This search covers 9 crystals of space group Ima2. The target maximum zone-centre phonon frequency without LO shift is 350 cm⁻¹, within 10 cm⁻¹. Candidates are calculated one after the other with MACE-MPA-0 in MACE. Table: bulk modulus for each candidate, from earlier calculations.

\begin{tabular}{lr}
\hline
candidate & bulk modulus (GPa) \\
\hline
CoPtB & 256 \\
MgZn2HgO4 & 96 \\
ZrTaSi & 161 \\
TiTaSi & 177 \\
CoNiB & 246 \\
TaNbSi & 244 \\
Hf2TeS3 & 36 \\
Ta2NbC3 & 259 \\
HfTaSi & 189 \\
\hline
\end{tabular}

The choice uses a trend seen before in crystals of space group Ima2. Crystals of this kind with a higher bulk modulus mostly have a higher maximum zone-centre phonon frequency without LO shift.

Start with CoPtB. The run gives 451 cm⁻¹. Above the target. Next candidate: HfTaSi, with a lower bulk modulus of 189 GPa. Result: 304 cm⁻¹. The last result is too low, so the search moves to a higher bulk modulus. TaNbSi (244 GPa) gives 355 cm⁻¹. This crystal meets the target. The search is complete.